The Young's modulus of 15 crystals that contain zirconium is not yet known. One with 220.08 GPa, within 10.00 GPa, is wanted. They are calculated one at a time with SevenNet-0 in SevenNet 0.13.0. The volume per atom of each candidate is known from earlier calculations. The table lists it.

| candidate | structure | volume per atom (Å³) |
|---|---|---|
| Zr5C2N3 | C2/m | 12.7 |
| ZrMn2 | cubic Laves | 14.5 |
| ZrGeO4 | P2_12_12 | 11.2 |
| ZrHf2Si3O12 | P1 | 16.3 |
| ZrHfS3O | Amm2 | 19.8 |
| ZrHfS2O2 | Cmmm | 17.3 |
| ZrSi2GeO8 | C2/m | 9.6 |
| ZrHfSnO6 | P3m1 | 11.3 |
| ZrHf3Se8 | Pmm2 | 23.6 |
| ZrHfSeC | R3m | 16.4 |
| Zr3Mn3Bi2 | R32 | 19.7 |
| ZrNbN2 | P4/nmm | 12.0 |
| ZrFeO3 | R3c | 12.3 |
| ZrHf3O8 | P1 | 11.8 |
| ZrVSi4 | P2/c | 14.7 |

In crystals that contain zirconium, volume per atom and Young's modulus mostly move in opposite directions, according to earlier results. So a larger volume per atom points to a lower Young's modulus. This guides the choice.

The first candidate is ZrVSi4. Its Young's modulus comes out at 117.01 GPa.

This is below the target. A candidate with a smaller volume per atom is needed, and ZrSi2GeO8 (9.6 Å³) is chosen. It gives 319.85 GPa.

A straight line through the last two results reaches the target at a volume per atom near 12.1 Å³. The closest candidate still left is ZrNbN2 (12.0 Å³), which gives 199.49 GPa.

A straight line through the last two results puts the target at a volume per atom of about 11.6 Å³. Of the candidates left, ZrHf3O8 is closest, at 11.8 Å³. It gives 222.57 GPa.

Its value meets the target of 220.08 GPa. This is the crystal that was looked for.